At which pressure does the change in volume per atom of Al2GaInN4 (P-6m2) reach -2.3 %, to within 0.2 %? Calculations with PBE+D3(BJ)-ATM in the unnamed code answer the question. The available runs cover 2, 4, 6 and 8 GPa and nothing in between.

Starting from 2 GPa, the calculation gives -1.2 %. An extreme setting was tried first, and the result was too high. The settings on the far side of it do not exist, so the search turns to 6 GPa. This run gives -3.3 %.

The last two results, joined by a straight line, suggest about 4.1 GPa. At 4 GPa, the nearest setting on offer, the value is -2.3 %. That meets the target: at 4 GPa, the value is -2.3 %, after three runs in all.